### Point defects in crystals that contain zirconium: picking one by its change in volume per atom

Our task is to find, among 13 point defects in crystals that contain zirconium, a crystal with a change in volume per atom of 1.37 %, within 0.08 %. Each candidate gets its own PBE+D3(BJ) calculation in GPAW 26.7.0.

Earlier calculations tell us the distance to the site's neighbours of all the candidates. Let us write them down.

```
candidate   crystal structure                                             defect  mean distance to neighbours (Å)
ZrPdWS6                    Cm                         Bi-doped, cell of 27 atoms                           2.9524
ZrSn3Se8                P-3m1                          I-doped, cell of 36 atoms                           3.0391
ZrHf2Se6                P-3m1                         Cl-doped, cell of 36 atoms                           2.6767
ZrHf3Se3S5                 Pm                         Cl-doped, cell of 24 atoms                           2.6578
ZrHfSe3S                 P3m1                         Te-doped, cell of 24 atoms                           2.8628
ZrSnS4                   P2/m                          P-doped, cell of 24 atoms                           2.4744
ZrSnSe3S                 P3m1                         Br-doped, cell of 24 atoms                           2.8162
ZrHfTiSe6                P3m1                         Lu-doped, cell of 36 atoms                           2.7253
ZrSnSe2S2                P3m1                         Ga-doped, cell of 24 atoms                           2.5092
ZrSe2               CdI2 type  25% Lu, +0.75% biaxial strain in the (0001) plane                           2.7507
Zr2Sn2SeS7               P3m1                                           16.7% Sb                           2.6286
ZrHfSe2S2                P3m1                         Cl-doped, cell of 24 atoms                           2.6685
ZrS2                CdI2 type                         Br-doped, cell of 27 atoms                           2.7978
```

For point defects in crystals that contain zirconium, earlier results tell us something useful: when the distance to the site's neighbours is larger, the change in volume per atom is mostly larger too. So we let the distance to the site's neighbours steer the search.

Our first calculation, for Br-doped ZrSnSe3S, gives a change in volume per atom of 0.90 %.

That lands too low. We choose Te-doped ZrHfSe3S, which has a larger distance to the site's neighbours of 2.8628 Å, and get 1.37 %.

That matches what we want, so this crystal is our answer.